Finding the biaxial strain in the (100) plane that gives ScAlN2 (P4/mmm) a target maximum zone-centre phonon frequency without LO shift

Question: at which biaxial strain in the (100) plane does the maximum zone-centre phonon frequency without LO shift of ScAlN2 (P4/mmm) come to 584.03 cm⁻¹, within 5.00 cm⁻¹? I answer it with PBE calculations in VASP. I have no settings other than -1.5, 0, +1.5 and +3 % to work with.

The first run, at 0 %, gives 616.02 cm⁻¹. The value is too high, and one run gives no direction. Second run at +3 %: 556.40 cm⁻¹. A linear estimate gives about +1.6 %. I take +1.5 %, the nearest setting, and get 585.05 cm⁻¹. This result is within the tolerance, so no further runs are needed.